# Finding the strain along [11-20] under uniaxial stress at which ZnS (P6_3mc) reaches a target transverse strain

To answer at which strain along [11-20] under uniaxial stress the transverse strain of ZnS (P6_3mc) reaches 0.87 % within 0.09 %, runs with PBEsol in GPAW are carried out. Only the settings -3, -1.5, +1.5 and +3 % were available for the runs.

At +3 %, the first run yields -0.91 %. It is known that a crystal that is stretched in one direction usually shrinks across it. With the present value too low, the next run therefore uses +1.5 %, which yields -0.45 %. A straight line through the last two runs reaches the target at about -2.8 %. The nearest available setting is -3 %, and it gives 0.89 %. The tolerance is satisfied at this point, which concludes the search.